In this section I look for the share of N replaced by C that brings the lattice parameter a of TiNb3N4 (Imm2) to 2.9465 Å, within 0.0010 Å, with calculations done in the unnamed plane-wave code at the PBE level. Only the settings 0, 5, 12.5 and 25 % were available for the runs.

The search begins at 12.5 %, where the result is 2.9608 Å. Since the value is too high and a single run cannot tell which direction to move in, a second run at 5 % was needed, and it gives 2.9522 Å.

A linear estimate from the last two runs puts the target near 0.0 %, so I chose the nearest available setting, 0 %, where the result is 2.9468 Å. Since this result lies within the tolerance, the search was complete after three runs.

The following table brings together each of these runs, listed in the order they were done.

```
share replaced (%)   a (Å)
12.5                2.9608
5                   2.9522
0                   2.9468
```